## Setting the minimum optical phonon frequency of AlGa2N3 (Immm) through the strain along [100] under uniaxial stress

For AlGa2N3 (Immm), a minimum optical phonon frequency of 169 cm⁻¹ is wanted, within 1 cm⁻¹. The strain along [100] under uniaxial stress that gives it is found from PBEsol calculations in VASP 6.6.1. Calculations can be carried out at -3, -2, -1 and 0 %, and at no other settings.

The search is started at 0 %. The result is 163 cm⁻¹. Too low a value was returned by the first run. That run had been made at an extreme setting. For this reason the remaining candidates all lie on one side, and -1 % is taken next. The result is 169 cm⁻¹. This is within the tolerance, and the search ends.